A screen of crystals that contain zirconium for a target density

Our target is a density of 10.079 g/cm³, within 0.300 g/cm³, among 13 crystals that contain zirconium. Candidates are calculated one at a time with WC in GPAW.

The table below gives the mean atomic mass of each candidate, which is known beforehand.

```
candidate     structure  mean atomic mass (u)
ZrInN2           P4/mmm                 58.51
ZrSiO4            P-6m2                 30.55
ZrO2           P4_2/mnm                 41.07
Zr2HfTiN2          Amm2                 72.80
ZrIr2       cubic Laves                158.55
ZrSiC2              R3m                 35.83
ZrSiS            P4/nmm                 50.46
CaZrS3              R32                 45.50
ZrCoSb     half-Heusler                 90.64
Zr2NiAg          P4/mmm                 87.25
ZrCoBi     half-Heusler                119.71
Ba2ZrSnO6        P4/mmm                 58.06
Ba2ZrTiO6         Fm-3m                 50.97
```

In earlier results for crystals that contain zirconium, candidates with a higher mean atomic mass mostly also had a higher density, so we let the mean atomic mass steer the search.

For Zr2HfTiN2, the first candidate, we obtain 8.234 g/cm³. The result falls short of the target, which points to a higher mean atomic mass. We therefore take ZrCoSb (90.64 u) and obtain 8.254 g/cm³. The value lies below the target, so we move to ZrCoBi, whose higher mean atomic mass of 119.71 u should help. It gives 10.277 g/cm³. This meets the target of 10.079 g/cm³ within the tolerance, so the search ends with this crystal.